The task is to find which of 11 crystals that contain germanium has a formation energy of -0.464 eV/atom, within 0.080 eV/atom. We calculate the formation energy for one candidate at a time with vdW-DF-cx in SIESTA. Earlier calculations give the volume per atom for each of the candidates, as listed below.

```json
[
  {"candidate": "MgGeO2 (Cmc2_1)", "volume per atom (Å³)": 12.149},
  {"candidate": "SiGe2Sn (P-4m2)", "volume per atom (Å³)": 25.575},
  {"candidate": "CaMgGe (half-Heusler)", "volume per atom (Å³)": 25.730},
  {"candidate": "ZnGeO2 (Cmc2_1)", "volume per atom (Å³)": 11.668},
  {"candidate": "GeSnS2 (Cmc2_1)", "volume per atom (Å³)": 22.743},
  {"candidate": "SiGe (zinc blende)", "volume per atom (Å³)": 21.945},
  {"candidate": "MgIn2GeN4 (I-4)", "volume per atom (Å³)": 13.976},
  {"candidate": "GeSnTeSe (P4/mmm)", "volume per atom (Å³)": 27.388},
  {"candidate": "SiGeSn3 (R3m)", "volume per atom (Å³)": 30.012},
  {"candidate": "TiGe2O6 (C222)", "volume per atom (Å³)": 17.637},
  {"candidate": "PtGe (Pnma)", "volume per atom (Å³)": 16.651}
]
```

The choice is guided by what earlier results show for crystals that contain germanium: where the volume per atom is larger, the formation energy is mostly higher as well.

The first candidate is SiGeSn3, and its formation energy comes out as 0.083 eV/atom.

To bring the result down, we choose SiGe2Sn, whose volume per atom of 25.575 Å³ is smaller. Its result is 0.066 eV/atom.

That is too high, so we move to a crystal with a smaller volume per atom: SiGe, at 21.945 Å³. It gives 0.028 eV/atom.

The value is above the target, so we go to a smaller volume per atom. PtGe, with 16.651 Å³, gives -0.417 eV/atom.

Its value is close enough to -0.464 eV/atom, which makes it the crystal we wanted. The search took four runs.